The question is which biaxial strain in the (100) plane brings the minimum direct gap of SiSe2 (Ibam) to 2.32 eV, within 0.01 eV. Calculations with r2SCAN+D3(BJ) in VASP 6.6.1 answer it. The available settings are -0.5, 0, +0.5 and +1 %. No others can be run.

At 0 %, the first result is 2.29 eV. The value falls short of the target. One run cannot show which way to go. A second run at +1 % gives 2.35 eV. The linear estimate from the last two runs is about +0.50 %. The closest setting on offer is +0.5 %. The result is 2.32 eV. This meets the target of 2.32 eV within the tolerance. The search stops after three runs.